**Matching a wanted minimum optical phonon frequency within crystals of space group Cm**

PET-OMat-S+D3(BJ) calculations in UPET, one candidate at a time, are used to find which of 16 crystals of space group Cm has a minimum optical phonon frequency of 103.25 cm⁻¹ to within 3.00 cm⁻¹. Earlier calculations give the volume per atom of each candidate:

```
candidate     volume per atom (Å³)
Sn4Se7S                       25.4
ZnInCuSe3                     23.8
Ga3Se2S                       23.6
GaIn4Sb3As2                   31.1
W4TeSe6S                      20.3
Mo3TeSeS4                     19.0
SiGeP2                        19.5
AlGa2P2N                      16.8
Ga3In3Te4Se2                  31.2
BiSb3Te3Se3                   29.5
Ga3InSe4                      25.7
AlGaInSb3                     30.9
Y2VInO7                       15.7
In6Te3Se2S                    31.8
Sc5GaInN7                     11.2
In3SbAs2                      30.7
```

The choice of candidates follows a trend seen earlier for crystals of space group Cm. Those with a larger volume per atom mostly have a lower minimum optical phonon frequency. First candidate: W4TeSe6S, minimum optical phonon frequency 21.42 cm⁻¹. Below target. Next is Sc5GaInN7, with a smaller volume per atom of 11.2 Å³: 100.26 cm⁻¹. Result for Sc5GaInN7: 100.26 cm⁻¹, which meets the target.